Finding the thickness of a film with (100) faces at which ZrGa3 (I4/mmm) reaches a chosen work function

The question here is at which thickness of a film with (100) faces the work function of ZrGa3 (I4/mmm) reaches 4.315 eV, within 0.005 eV. Calculations with vdW-DF-cx in VASP 6.6.1 answer it. Before these calculations, the structures were relaxed with PBEsol, which is a different method from the one used for the values here. Since the calculations can only be done at 3.9, 5.8, 7.7 and 9.7 Å, the question really comes down to which of these settings gets closest.

At 7.7 Å, the starting point, the result is 4.300 eV. Too low so far. To see which way the value moves, a second run was made at 3.9 Å, with the result 4.048 eV. The direction was wrong, so the next setting lies on the other side: 9.7 Å, with the result 4.313 eV. Since this is within the tolerance, the search is finished, with three runs in total.